Searching crystals of space group Cmmm for a wanted formation energy

Using PBEsol in GPAW, we calculate the formation energy of 10 crystals of space group Cmmm, one at a time, until we find one at -2.1997 eV/atom within 0.0900 eV/atom.

From earlier calculations, we already know the mean nearest-neighbour distance of each candidate. The table below lists these values.

| candidate | mean nearest-neighbour distance (Å) |
|---|---|
| NaAsF4 | 2.07 |
| NbMn | 2.56 |
| Co3RuSi8 | 2.31 |
| Zr4Cu4HgGe | 2.61 |
| TaSbSe4 | 2.59 |
| Cu3Ir | 2.58 |
| TaAlSe2O2 | 2.15 |
| VFeO4 | 1.88 |
| Mg3FeF8 | 1.99 |
| NbRe3 | 2.68 |

We can use what earlier results tell us about crystals of space group Cmmm. In these, the ones with a larger mean nearest-neighbour distance mostly also have a higher formation energy, and this steers the search.

The search opens with NbRe3, whose calculated formation energy is 0.1081 eV/atom. The result is above the target. We therefore move to a smaller mean nearest-neighbour distance and try NaAsF4 (2.07 Å), which gives -2.2170 eV/atom. This is the crystal that meets the target, found after two runs.